## Finding a crystal of chosen formation energy among crystals of space group Pmn2_1

One candidate at a time, the formation energy of 10 crystals of space group Pmn2_1 is calculated with PBEsol in VASP until one comes to −0.24 eV/atom within 0.04 eV/atom.

The mean atomic mass of each candidate is already known and is listed below.

```
candidate   mean atomic mass (u)
PdIrSi2                       89
FeNiGe2                       65
Pd2SiSn                       90
PtIrGe2                      133
AlBN2                         16
InPd2P                        90
Ti2Ni2SiGe                    52
ScGaN2                        36
Ag2PdSn                      110
FeRuTeC                       74
```

Earlier results suggest that, within crystals of space group Pmn2_1, the formation energy is mostly higher where the mean atomic mass is higher. This informs the next choice.

The search starts with InPd2P, which gives −0.49 eV/atom.

Below target. Next is Ag2PdSn, whose mean atomic mass is higher, at 110 u. It returns −0.22 eV/atom.

Close enough to −0.24 eV/atom, so this crystal is the one looked for.